Goal: find the pressure at which HfTi2TaSi4 (Pmmm) has a change in volume per atom of -7.491 %, within 0.300 %. We use r2SCAN calculations in VASP 6.6.1. The data set covers 4, 8, 12 and 16 GPa and no other settings.

The search begins at 8 GPa, with a result of -5.255 %. This is above the target, and the direction is not yet known. The next run is at 16 GPa and gives -9.408 %. A linear estimate from the last two runs gives about 12.3 GPa. We run at the nearest setting, 12 GPa, and get -7.481 %. This is close enough to -7.491 %. The search is complete.